Among 12 crystals of space group I-4m2, we look for an elastic constant C11 of 98 GPa, within 4 GPa. The elastic constant C11 of each candidate is calculated in turn, with SevenNet-0 in SevenNet. Before starting, it helps to look at what is already known. The formation energy of each candidate has been calculated before and is given below.

| candidate | formation energy (eV/atom) |
|---|---|
| TaAl2Ru | -0.4766 |
| HfMoCN | -0.7835 |
| Al3SbAs2 | -0.3826 |
| HfVNiSi2 | -0.6207 |
| Al5AsP4 | -0.6176 |
| Si4Ge5Pb | 0.0749 |
| GaIn4As2P3 | -0.2420 |
| LaMnCoSi2 | -0.6554 |
| GaIn2As2P | -0.2592 |
| Zn4CuO5 | -1.2469 |
| Sc2GeTe4 | -0.8530 |
| Zn4CdO5 | -1.3659 |

Among crystals of space group I-4m2, a higher formation energy has mostly gone with a lower elastic constant C11 in earlier results. This tells us where to look first. The search starts at HfMoCN, and the elastic constant C11 we obtain is 481 GPa. To bring the result down, we pick a crystal with a higher formation energy, namely Si4Ge5Pb at 0.0749 eV/atom. The calculation gives 89 GPa. To bring the result up, we pick a crystal with a lower formation energy, namely GaIn4As2P3 at -0.2420 eV/atom. The calculation gives 93 GPa. A linear estimate from the last two results points to a formation energy near -0.6381 eV/atom. The closest remaining candidate is LaMnCoSi2 (-0.6554 eV/atom), which gives 176 GPa. A straight line through the last two results puts the target at a formation energy of about -0.2669 eV/atom. Of the candidates left, GaIn2As2P comes nearest, with -0.2592 eV/atom, and it gives 87 GPa. Drawing a straight line through the two latest results, we expect the target at a formation energy of about -0.3082 eV/atom. We take Al3SbAs2, at -0.3826 eV/atom, and obtain 97 GPa. That is within the tolerance, so this crystal is the one we wanted.